We ask which of 12 crystals of space group R3 has a minimum direct gap of 2.933 eV, within 0.100 eV. The minimum direct gap is calculated with G0W0@PBE in VASP, one candidate at a time. The structures used here had previously been relaxed with PBEsol.

The known mean atomic mass of each candidate is shown below.

| candidate | mean atomic mass (u) |
|---|---|
| Li2NbBiO6 | 41.2 |
| LiTa2AgO6 | 57.3 |
| LiNb2HO6 | 29.0 |
| LiTa2AuO6 | 66.2 |
| Al3InO6 | 29.2 |
| Zn2GeSnO6 | 41.8 |
| ZnCdGe2O6 | 41.9 |
| Li2TaVO6 | 34.2 |
| ZnCdSi2O6 | 33.0 |
| ZnCdSn2O6 | 51.1 |
| Mg2VBO6 | 20.6 |
| YGa2InO6 | 43.9 |

Within crystals of space group R3, earlier results link a higher mean atomic mass to a smaller minimum direct gap in most cases, which offers a guide for the search.

We begin with LiTa2AgO6, for which the calculation gives 3.777 eV.

As the value is too high, the next candidate should have a higher mean atomic mass. For LiTa2AuO6, with 66.2 u, the calculation gives 2.907 eV.

The search thus ends with this crystal, which matches the target of 2.933 eV within the tolerance. In total it took two runs.